Searching crystals that contain gold for a wanted volume per atom

Among 9 crystals that contain gold, which one has a volume per atom close to 11.395 Å³? We accept anything within 0.600 Å³. Each run is a rev-vdW-DF2 calculation in VASP.

Each candidate comes with a known mean atomic mass. The table shows these values.

| candidate | structure | mean atomic mass (u) |
|---|---|---|
| Au2Rh2SeC | P4mm | 115.1 |
| AgAuB2C2 | P-3m1 | 58.4 |
| La2AlAuSe5 | P3m1 | 99.6 |
| InAg2Au | P4/mmm | 131.9 |
| AuBiH4 | Cmmm | 68.3 |
| AuBr | P4_2/ncm | 138.4 |
| AuN2 | Fmmm | 75.0 |
| AuSn2SbTe5 | P3m1 | 132.7 |
| InCuAu2 | Pmmm | 143.1 |

Earlier results give us a hint for crystals that contain gold. Those with a higher mean atomic mass mostly have a larger volume per atom as well. We let this guide the choice. The first candidate is AuN2. Its volume per atom comes out at 15.376 Å³. The result is too high, so the next mean atomic mass should be lower. AgAuB2C2 has 58.4 u. It gives 11.116 Å³. This meets 11.395 Å³ within the tolerance. So the search has found its crystal.